For ZrNiSi2 (Pmn2_1), the aim is to locate the strain along [001] under uniaxial stress at which the mean nearest-neighbour distance equals 2.4475 Å within 0.0010 Å. The runs below were done with PET-OMat-S in UPET 0.3.1. Calculations for this entry are available only at -3, -1.5, 0, +1.5 and +3 %.

The first run, at 0 %, gives 2.4630 Å. This is too high, and since a single run does not show which way to go, a second one is made at +1.5 %, giving 2.4551 Å. By a linear estimate from the last two runs, the target should lie near +2.9 %. Using the closest available setting, +3 %, gives 2.4481 Å. With this the result falls inside the tolerance, so no further runs are needed.